### Dependence of the density of ScVO4 (I4_1/amd) on biaxial strain in the (110) plane

The aim was to find the biaxial strain in the (110) plane that brings the density of ScVO4 (I4_1/amd) to 3.57 g/cm³, within 0.01 g/cm³. The calculations used MACE-MPA-0 in MACE. Calculations are available only at -3, -1.5, 0, +1.5 and +3 %.

We started at +3 % and obtained 3.53 g/cm³.

So far the result is too low. It is known that stretching a crystal usually lowers its density. The search therefore moves to +1.5 %. There the value is 3.57 g/cm³. This meets the tolerance. In total, the search required two runs.